The question is which of 13 films that contain aluminium has a band gap of 1.06 eV, within 0.08 eV. The band gap is calculated for one candidate at a time with PBEsol in VASP 6.6.1. Here are the values of mean nearest-neighbour distance for the candidates, all from earlier calculations:

```json
[
  {"candidate": "Al2AsP(11-20)", "crystal structure": "P3m1", "film": "5.9 Å", "mean nearest-neighbour distance (Å)": 2.363},
  {"candidate": "Al3NiCu2(10-10)", "crystal structure": "–", "film": "7 Å, Al at the surface", "mean nearest-neighbour distance (Å)": 2.459},
  {"candidate": "Sc2AlGaN4(11-20)", "crystal structure": "P3m1", "film": "6.6 Å", "mean nearest-neighbour distance (Å)": 1.920},
  {"candidate": "Al6SbAs5(10-10)", "crystal structure": "P31m", "film": "6.1 Å", "mean nearest-neighbour distance (Å)": 2.450},
  {"candidate": "Al5Sb3As2(100)", "crystal structure": "I-4m2", "film": "6.3 Å", "mean nearest-neighbour distance (Å)": 2.548},
  {"candidate": "AlIn4Sb3As2(010)", "crystal structure": "Cm", "film": "6.7 Å", "mean nearest-neighbour distance (Å)": 2.630},
  {"candidate": "AlIn3Pt2(010)", "crystal structure": "Cmmm", "film": "6.3 Å", "mean nearest-neighbour distance (Å)": 2.605},
  {"candidate": "AlTlAsP(11-20)", "crystal structure": "P3m1", "film": "6.2 Å", "mean nearest-neighbour distance (Å)": 2.445},
  {"candidate": "Al12W(001)", "crystal structure": "Im-3", "film": "7.5 Å", "mean nearest-neighbour distance (Å)": 2.674},
  {"candidate": "AlAs(110)", "crystal structure": "zinc blende", "film": "4.1 Å", "mean nearest-neighbour distance (Å)": 2.399},
  {"candidate": "ScAlN2(10-10)", "crystal structure": "R-3m", "film": "3.5 Å", "mean nearest-neighbour distance (Å)": 1.945},
  {"candidate": "AlGa2In2P5(010)", "crystal structure": "Cm", "film": "4.0 Å", "mean nearest-neighbour distance (Å)": 2.334},
  {"candidate": "Al3Au4Sn(001)", "crystal structure": "–", "film": "12 Å, Sn at the surface", "mean nearest-neighbour distance (Å)": 2.598}
]
```

In earlier results for films that contain aluminium, those with a larger mean nearest-neighbour distance have mostly had a smaller band gap, and this guides the choice here.

For the first candidate, Sc2AlGaN4(11-20), the calculated band gap is 2.23 eV. As the result lies above the target, the search continues with AlGa2In2P5(010), where the mean nearest-neighbour distance is larger at 2.334 Å, and obtains 1.84 eV. That is too high, so the next candidate should have a mean nearest-neighbour distance that is larger: Al5Sb3As2(100), with 2.548 Å. It gives 0.00 eV. Drawing a straight line through the two most recent results suggests a mean nearest-neighbour distance near 2.425 Å, so the next candidate is AlTlAsP(11-20), with 2.445 Å, which yields 0.48 eV. A straight line through the last two results puts the target at a mean nearest-neighbour distance of about 2.321 Å. Of the remaining candidates, Al2AsP(11-20) comes closest at 2.363 Å, and it gives 1.03 eV. This crystal fits the requirement, so no further candidates need to be checked.